The task is to find the share of Si replaced by C at which SiO2 (P6_222) has a formation energy of −2.022 eV/atom. A result within 0.100 eV/atom counts. We use PBEsol in GPAW. We can only run the calculation at a fixed set of settings. These are 0, 33.3, 66.7 and 100 %.

Our starting point is 100 %. There the value is −0.722 eV/atom.

The first run sat at the edge of the available settings. Its result was too high, so every remaining candidate lies on one side. We try 33.3 % and get −2.088 eV/atom. That meets the tolerance. No further runs are needed.